Which of 11 crystals of space group P2_1/m reaches a maximum zone-centre phonon frequency without LO shift of 756.36 cm⁻¹, within 30.00 cm⁻¹? We answer this with PBEsol in the unnamed code, calculating one candidate at a time. Each candidate already has a volume per atom from earlier calculations. The table collects these values.

```
candidate  volume per atom (Å³)
SiGe                       21.3
Ti2SiGe                    15.0
GeSn2P4                    26.7
NbMo                       16.3
Si3P2N2                    14.3
YSc2N3                     12.2
Ti3P2N2                    14.9
Si2GeN4                    11.1
PdPtSiGe                   15.4
Ti2BC                      10.3
SrTiO3                     16.1
```

In earlier results, crystals of space group P2_1/m whose volume per atom is larger mostly show a maximum zone-centre phonon frequency without LO shift that is lower. The choice of candidates relies on this.

For Ti2SiGe, the first candidate, the calculation yields 454.51 cm⁻¹. Since the value is too low, we move to a smaller volume per atom and calculate Ti2BC (10.3 Å³), which yields 767.74 cm⁻¹. The result falls within the tolerance of the target, so this crystal is the one sought, found after two runs.